# Finding the pressure that gives C (P6_3/mmc) its target lattice parameter a

We want the pressure at which the lattice parameter a of C (P6_3/mmc) comes to 2.4893 Å, give or take 0.0007 Å. Calculations with PBEsol in GPAW should tell us. For this study, runs are limited to 0, 2, 4, 6 and 8 GPa, with nothing in between.

First up is 0 GPa, giving 2.4969 Å. So far the result is too high. We know that pressure usually shortens the lattice parameters, so that points to 2 GPa as the next setting. It gives 2.4933 Å. From the last two runs, a linear estimate lands at about 4.2 GPa. The closest setting we can use is 4 GPa. Result: 2.4897 Å. Close enough to the target of 2.4893 Å, so we are done after three runs.

The runs described above are gathered in the following table, listed in the order they were run.

```
pressure (GPa),a (Å)
0,2.4969
2,2.4933
4,2.4897
```